What biaxial strain in the (10-10) plane gives BN (wurtzite) a density of 3.50 g/cm³, within 0.01 g/cm³? PBEsol calculations in VASP provide the answer. Calculations are available only at -0.8, 0, +0.8 and +1.6 %.

At +0.8 %, the first run gives 3.45 g/cm³. So far the result is too low, and stretching a crystal usually lowers its density. The search therefore continues with 0 %, giving 3.50 g/cm³. That lies close enough to the target of 3.50 g/cm³, and the search stops here.